Calculations in UPET with PET-OMAD-S are used here. They should find the biaxial strain in the (0001) plane at which TiCd2SnO6 (R3) reaches a strain normal to the plane of 1.044 %, within 0.200 %. Only a limited set of settings is available. It consists of -2, -1, +1 and +2 %.

We start at -2 %. The result is 2.254 %.

Here the result is too high. It is known that a crystal that is stretched in a plane usually gets thinner across it. Following this, we try -1 %. It yields 1.118 %. It meets the tolerance. In total the search took two runs.